Among 13 crystals of space group Fm-3m, a crystal with a band gap of 2.05 eV, within 0.10 eV, was sought. Candidates were calculated one after another with PBE in ABINIT. The crystal structures had been relaxed beforehand with PBEsol. For all candidates, the mean atomic mass had been known in advance:

| candidate | mean atomic mass (u) |
|---|---|
| Rb2SnCl6 | 56 |
| AuPt7 | 195 |
| In6I3N | 108 |
| K2InAgCl6 | 51 |
| CaTi2SnO6 | 35 |
| TaNbAg2O6 | 59 |
| Ba2YNbO6 | 55 |
| Rb2PbCl6 | 66 |
| K2TlAgF6 | 50 |
| BaTi2SnO6 | 45 |
| SrTi2SnO6 | 40 |
| CuPt7 | 179 |
| K3Sb | 60 |

Among crystals of space group Fm-3m, a higher mean atomic mass had mostly gone with a smaller band gap in earlier results, and the candidates were chosen accordingly.

The search started with Rb2SnCl6, for which the result was 2.46 eV. The value lay above the target. Rb2PbCl6, with a higher mean atomic mass of 66 u, was calculated next and gave 1.17 eV. Following a straight line through the two latest results, the target lay at a mean atomic mass of about 59 u. TaNbAg2O6, at 59 u, was the nearest of those left and gave 1.77 eV. After three runs, the search was closed with no crystal found. The guiding rule and the earlier results placed the mean atomic mass of the wanted crystal between 56 u and 59 u. No candidate left to try lay in this interval. The nearest value obtained was 1.77 eV, for TaNbAg2O6.